Which biaxial strain in the (0001) plane brings the minimum direct gap of AlGa2P3 (P3m1) to 2.82 eV, give or take 0.06 eV? Runs with PBE0@PBE in GPAW 26.7.0 settle it. These calculations start from structures that had already been relaxed with PBEsol. The available runs cover -1.2, 0, +1.2 and +2.4 % and nothing in between.

Starting from 0 %, the calculation gives 3.33 eV. To see which way the value moves after a first result that is too high, we add a run at -1.2 % and obtain 3.53 eV. A straight line through the last two runs reaches the target at about +3.1 %. The nearest available setting is +2.4 %, which gives 2.68 eV. One result at 0 % lies on one side of the target and one at +2.4 % on the other, so we run at +1.2 % in between and obtain 2.99 eV. Between +1.2 % and +2.4 %, neighbours among the available settings, the results bracket the target of 2.82 eV without either landing inside the tolerance. +2.4 % comes closest, at 2.68 eV. Linear interpolation places the target at about +1.9 %.